The task is to find the biaxial strain in the (001) plane that brings the volume per atom of HfTiFe2H2 (Amm2) to 10.21 Å³. A deviation of up to 0.02 Å³ is accepted. We use PBE in the unnamed plane-wave code. We can compute results at -1.6, -0.8, 0, +0.8 and +1.6 %, and at no other setting.

The first run, at +0.8 %, gives 10.47 Å³.

A value that is too high calls for a change of setting. Since stretching a crystal usually gives it more volume, the change went toward 0 %. This gave 10.39 Å³.

A linear estimate from the last two runs points to about −1.80 %. We run the closest setting, −1.6 %, and get 10.21 Å³.

The result lies within the tolerance. No further runs are needed.